Calculations with PBEsol, performed in VASP, were used to establish at which biaxial strain in the (001) plane the mean nearest-neighbour distance of Zr2SiGeO8 (I-4) came to 1.7813 Å within a tolerance of 0.0010 Å. The calculations were restricted to -3, -2, -1 and 0 %, and no other settings were available.

A first calculation was carried out at 0 % and gave 1.7897 Å. The current value was too high, and because stretching a crystal usually moves its atoms apart, the search turned to the side this implied. At -1 % the result was 1.7808 Å. This met the target of 1.7813 Å within the tolerance, and no further runs were made. Interpolated between the runs, a value of exactly 1.7813 Å corresponded to about -0.94 %.